# Search over pressure for a chosen change in volume per atom of BaPbPI (Pmm2)

The question was at which pressure the change in volume per atom of BaPbPI (Pmm2) would be -3.1 %, with a tolerance of 0.3 %. It was answered by runs with PBE in GPAW. The available settings were limited to 0.5, 1, 1.5 and 2 GPa, and no runs were made at other values.

The search began at 2 GPa, where the calculation gave -10.1 %. The value from the first run was too low, and that run had already used a setting at the limit of the range. This left settings on one side only. The run with 1 GPa gave -5.8 %.

The straight line through the two most recent results crossed the target near 0.37 GPa. At 0.5 GPa, the nearest available setting, the result was -3.2 %. This lay within the tolerance, and no further settings were tried.